The target for Mg2ZnO3 (P-3m1) is a static permittivity of 13.2, within 0.1. The setting to find is the strain along [0001] under uniaxial stress, and r2SCAN calculations in the unnamed code are used for it. The available settings are -3.6, -2.4, -1.2 and 0 %, and no others.

We start at 0 % and get 13.5. Too high on the first run, at the edge of the range. Only one direction is left to search. With -1.2 %, the result is 13.1. Good enough. The search is finished. For exactly 13.2, interpolation between the runs gives roughly -0.90 %.